Finding the biaxial strain in the (001) plane that gives Ag3Au3Sn2 (Amm2) its target density

We want the biaxial strain in the (001) plane at which the density of Ag3Au3Sn2 (Amm2) comes to 12.40 g/cm³, give or take 0.01 g/cm³. Calculations with PBE in the unnamed code should tell us. We can run the calculations at -3.6, -2.4, -1.2 and 0 % and at no other settings.

At 0 %, the first result is 12.21 g/cm³. So far the result is too low. We know that stretching a crystal usually lowers its density, so that points to -1.2 % as the next setting. It gives 12.32 g/cm³. A straight line through the last two runs reaches the target at about -2.1 %. The nearest available setting is -2.4 %, which gives 12.37 g/cm³. The straight line through the two most recent runs hits the target around -3.1 %. At -3.6 %, the nearest available setting, we get 12.40 g/cm³. That result is within the tolerance, which wraps up the search after four runs.

For reference, here are all the runs described above, in the order they were made:

```json
[
  {"strain (%)": 0, "density (g/cm³)": 12.21},
  {"strain (%)": -1.2, "density (g/cm³)": 12.32},
  {"strain (%)": -2.4, "density (g/cm³)": 12.37},
  {"strain (%)": -3.6, "density (g/cm³)": 12.40}
]
```